# Finding the biaxial strain in the (0001) plane that gives Cd5Se2S3 (R3m) the density we want

At what biaxial strain in the (0001) plane does the density of Cd5Se2S3 (R3m) reach 5.141 g/cm³, to within 0.010 g/cm³? In this example we answer that question with Stillinger-Weber calculations in LAMMPS 22 Jul 2025. We are limited to a fixed set of settings here, namely 0, +1, +2 and +3 %, so no other values can be chosen.

At 0 %, the first run comes out at 5.223 g/cm³. At the moment the value is too high. It helps to recall that stretching a crystal usually lowers its density. Following this, we choose +2 %, and the result is 5.075 g/cm³. If we draw a straight line through the last two results, it meets the target at roughly +1.1 %. We therefore run at +1 %, the closest available setting, and get 5.148 g/cm³. That falls within the tolerance, and the search is complete.